For Co5Ni4 (I4/mmm) I look for the shear strain between [001] and [110] that brings the mean nearest-neighbour distance to 2.4197 Å, give or take 0.0020 Å, using PBEsol in VASP. I can only run the calculations at 0, +0.75, +1.5 and +2.25 %.

First run at 0 %: 2.4327 Å.
With the first run at an end of the range and its value too high, only settings on one side remain. I tried +0.75 % and got 2.4325 Å.
Still short of the target in the same direction, so next is +2.25 %. Result: 2.4150 Å.
From a straight line through the last two runs the target should lie at about +1.85 %. At +1.5 %, the closest I can use, I get 2.4237 Å.
No setting reaches 2.4197 Å within the tolerance. The neighbouring settings +1.5 % and +2.25 % give results on either side of it, but neither is close enough. The closest is +1.5 %, at 2.4237 Å. A straight line between the two results reaches 2.4197 Å at about +1.84 %.